The biaxial strain in the (0001) plane at which ZnCuSe2 (R3m) reaches a target volume per atom

At which biaxial strain in the (0001) plane does the volume per atom of ZnCuSe2 (R3m) come to 22.759 Å³? We accept results within 0.050 Å³. The calculations use PBE in VASP. Only the following settings are possible for the runs: -2, -1, 0, +1 and +2 %.

We begin with a run at 0 %. It gives 22.211 Å³.

The result was too low, so the setting had to change. From physics, stretching a crystal usually gives it more volume. This points to +1 %, which gave 22.467 Å³.

Fitting a straight line to the last two runs, we expect the target at about +2.1 %. We run at +2 %, as close as we can get. The result is 22.732 Å³.

That is close enough to the target of 22.759 Å³. The search stops here.